Which strain along [100] under uniaxial stress gives Ni3Pt5Si6Ge2 (Pm) the wanted mean nearest-neighbour distance

Using PBE in the unnamed plane-wave code, I searched for the strain along [100] under uniaxial stress at which Ni3Pt5Si6Ge2 (Pm) has a mean nearest-neighbour distance of 2.3839 Å, to within 0.0004 Å. The available runs cover 0, +0.75, +1.5 and +2.25 % and nothing in between.

Starting at 0 %, I obtain 2.3807 Å. With the value too low, I used what is known from physics: stretching a crystal usually moves its atoms apart. That pointed me to +1.5 %, and the run gave 2.3866 Å. Drawing a straight line through the last two results puts the target at about +0.81 %. At +0.75 %, the nearest setting I can use, the result is 2.3838 Å. This lies close enough to the target of 2.3839 Å, and I stopped after three runs.